## Finding a crystal with a given elastic constant C44 among crystals of the Cu3Au type

Among 12 crystals of the Cu3Au type, we look for one whose elastic constant C44 equals 77 GPa to within 4 GPa. The elastic constant C44 is calculated with rev-vdW-DF2 in VASP, one candidate after another. Before starting, we list the mean nearest-neighbour distance of each candidate, which is known from earlier calculations.

```
candidate  mean nearest-neighbour distance (Å)
LuGa3                                    2.957
MgGa3                                    2.965
MnPt3                                    2.760
Cu3Pt                                    2.620
PtRu3                                    2.702
YGa3                                     3.006
Zn3Mo                                    2.717
LiGa3                                    2.864
Pd3Pt                                    2.768
NiPd3                                    2.704
TiZn3                                    2.755
NiPt3                                    2.727
```

For crystals of the Cu3Au type, earlier results suggest that the mean nearest-neighbour distance and the elastic constant C44 tend to move in opposite directions: a larger mean nearest-neighbour distance mostly comes with a lower elastic constant C44. This helps us choose among the candidates.

Our first choice is NiPd3, for which we obtain 86 GPa.

As the last result is too high, we pick NiPt3, whose mean nearest-neighbour distance of 2.727 Å is larger, and find 108 GPa.

Against the rule of thumb, the result for NiPt3 moved away from the target, so the mean nearest-neighbour distance alone does not settle the matter. We proceed with the next step. Since the result is too high, Pd3Pt comes next. Its mean nearest-neighbour distance of 2.768 Å is larger. The calculation gives 76 GPa.

That falls within the tolerance, so the search ends here with this crystal after three runs.